# Search over biaxial strain in the (001) plane for the target birefringence of Ba2HfTiO6 (P4mm)

At which biaxial strain in the (001) plane does the birefringence of Ba2HfTiO6 (P4mm) reach -0.058, within 0.002? We answer this with PBEsol calculations in VASP 6.6.1. We can run calculations only at -2.4, -1.2, 0, +1.2 and +2.4 %.

Starting at 0 %, the calculation gives -0.075. This is too low, and one run does not show which way to move, so the second run goes to +1.2 %. It gives -0.066.

From a linear estimate on the last two points, the target lies at about +2.3 %. The run at the nearest setting, +2.4 %, gives -0.058. This value falls within the tolerance, and the search concludes.